Finding the biaxial strain in the (110) plane that gives Sr3Fe2O6 (I4/mmm) its target strain normal to the plane

This memo tracks a search: for Sr3Fe2O6 (I4/mmm), what biaxial strain in the (110) plane brings the strain normal to the plane to 0.58 % within 0.10 %? Each run uses PBE in VASP. We can run the calculations at -2.4, -1.2, +1.2 and +2.4 % and at no other settings.

Starting point: +2.4 %, which gives −1.14 %. So far the result is too low. We know that a crystal that is stretched in a plane usually gets thinner across it, so that points to −1.2 % as the next setting. It gives 0.60 %. That result is within the tolerance, which wraps up the search after two runs. An interpolation between the runs gives about −1.16 % as the setting for exactly 0.58 %.